Goal: find the biaxial strain in the (001) plane that gives Ti2N (I4_1/amd) an in-plane stress of −16.585 GPa, to within 1.000 GPa. Each run is an r2SCAN calculation in the unnamed plane-wave code. The search is limited to -3, -1.5, +1.5 and +3 %. Runs at other settings are not possible.

The first run, at +1.5 %, gives 6.531 GPa. So far the result is too high. We know that more stretching needs more tensile stress. This points to −3 %, which gives −17.261 GPa. That is close enough to −16.585 GPa. The search stops after two runs. For exactly −16.585 GPa, interpolation gives about −2.87 %.